The volume per atom of TaNbO4 (Cmmm) was to be brought to 11.43 Å³, within 0.02 Å³, by choice of the pressure. The runs used PBEsol in VASP. No runs were possible between or beyond the listed settings, which were 0, 3, 6 and 9 GPa.

The search began at 0 GPa, which gave 11.67 Å³. With the value so far too high, the search moved to the side indicated by the physics, because pressure lowers the volume per atom. The run at 6 GPa gave 11.42 Å³. This was close enough to 11.43 Å³, and the search was closed after two runs. Interpolation between the runs put the exact value of 11.43 Å³ at about 5.76 GPa.